To determine the strain along [010] under uniaxial stress that gives Cs5Br2Cl3 (Cmmm) a mean nearest-neighbour distance of 3.561 Å (within 0.001 Å), I performed calculations with vdW-DF-cx in SIESTA 5.4.2. The available data are limited to the settings -1, 0, +1 and +2 %.

The first run, at 0 %, gives 3.555 Å. The value so far is too low. Since stretching a crystal usually moves its atoms apart, I move to +2 %, which gives 3.565 Å.

From the last two runs, a linear estimate puts the target at roughly +1.2 %. At +1 %, the nearest available setting, the result is 3.561 Å. The result falls within the tolerance, and three runs were enough to reach it.